At which biaxial strain in the (001) plane does the density of Al2NiRu (P4/mmm) reach 6.69 g/cm³, within 0.02 g/cm³? Calculations with PET-OMat-S in UPET answer the question. Calculations are available only at 0, +1, +2 and +3 %.

Starting at 0 %, the result is 6.90 g/cm³. The value found up to this point is too high. Stretching a crystal usually lowers its density, so the search moves to +1 %, where the result is 6.81 g/cm³. By a linear estimate from the last two runs, the target lies at about +2.3 %. The closest setting that can be used is +2 %, and it gives 6.72 g/cm³. That moved toward the target without reaching it. The next run goes further, to +3 %, and gives 6.63 g/cm³. No available setting meets the target of 6.69 g/cm³. Its value lies between the results for the neighbouring settings +2 % and +3 %, but both miss the tolerance. The nearest is +2 %, at 6.72 g/cm³, and a linear interpolation places the target at about +2.3 %.